## Screening crystals of space group Pm that contain nitrogen for a target effective hole mass

The question is which of 10 crystals of space group Pm that contain nitrogen has an effective hole mass of 0.63 mₑ, within 0.04 mₑ. The effective hole mass is calculated with GLLB-SC in GPAW 26.7.0, one candidate at a time. Before these calculations, the structures had been relaxed with a different method, PBE.

The band gap of every candidate is available from previous calculations, listed below.

```
candidate  band gap (eV)
Si3Ge3N8            4.92
ScGa2BN4            3.57
ZrSi5N8             4.61
Al3InN4             3.46
Si5GeN8             6.08
Ga3AlN4             3.62
Sc4Ga3BN8           3.31
HfSiGeN4            3.64
Al2GaInN4           2.83
AlIn3N4             1.03
```

Earlier results for crystals of space group Pm that contain nitrogen show that those with a larger band gap mostly have a larger effective hole mass. That is a useful guide when choosing the next candidate. First up is AlIn3N4, with an effective hole mass of 0.28 mₑ. To bring the value up, the next candidate needs a larger band gap. That is Al2GaInN4, with 2.83 eV, which gives 0.65 mₑ. So this crystal is the one, found after two runs.